To find which of 9 cerium-doped crystals reaches a change in volume per atom of 8.39 % within 0.20 %, the candidates are calculated one after another with the unnamed code at the r2SCAN level.

Previous calculations have established the distance to the site's neighbours for each candidate, and the table that follows gathers these results.

```
candidate	crystal structure	defect	mean distance to neighbours (Å)
TiN	rock salt	Ce-doped, cell of 32 atoms	2.2723
Al2O3	Pbcn	Ce-doped, cell of 40 atoms	2.2919
Nb	bcc	Ce-doped, cell of 32 atoms	2.9013
ZrO2	P2_1/c	Ce-doped, cell of 24 atoms	2.2751
W	bcc	Ce-doped, cell of 32 atoms	2.7771
TiO2	P4_2/mnm	Ce-doped, cell of 24 atoms	2.2079
Y2O3	Ia-3	Ce-doped, cell of 40 atoms	2.3767
BaTiO3	Amm2	Ce-doped, cell of 30 atoms	2.7408
WSi2	I4/mmm	Ce-doped, cell of 27 atoms	2.7578
```

Earlier results for cerium-doped crystals show that those with a larger distance to the site's neighbours mostly have a smaller change in volume per atom, and this trend guided the choice of candidates.

The first calculation, for Ce-doped ZrO2, returns 3.02 %. As the result falls short of the target, the search turns to a crystal with a smaller distance to the site's neighbours, namely Ce-doped TiO2 (2.2079 Å), and obtains 8.31 %. This crystal is therefore the one that was sought, and the search ended there.